Which of 9 crystals that contain gallium has a mean nearest-neighbour distance of 2.37 Å, within 0.03 Å? The mean nearest-neighbour distance is calculated with r2SCAN+SOC in VASP, one candidate at a time.

The mean atomic mass of the candidates, known in advance, is listed below.

| candidate | structure | mean atomic mass (u) |
|---|---|---|
| Sc2AlGaN4 | P4/mmm | 30.3 |
| GaB2PN2 | P3m1 | 25.1 |
| GaInSe3 | R32 | 84.3 |
| GaRh | CsCl type | 86.3 |
| GaInTe3 | R32 | 113.5 |
| GaP | zinc blende | 50.3 |
| GaSb | zinc blende | 95.7 |
| GaN | rock salt | 41.9 |
| GaInO3 | R32 | 46.5 |

Among crystals that contain gallium, a higher mean atomic mass has mostly gone with a larger mean nearest-neighbour distance in earlier results, and the search uses this as a guide. First comes GaInSe3. Its mean nearest-neighbour distance is 2.62 Å. Since the value lies above the target, GaInO3 is chosen next for its lower mean atomic mass of 46.5 u. It yields 2.03 Å. Since the value lies below the target, GaP is chosen next for its higher mean atomic mass of 50.3 u. It yields 2.36 Å. This is the crystal that was looked for, and the search stops here.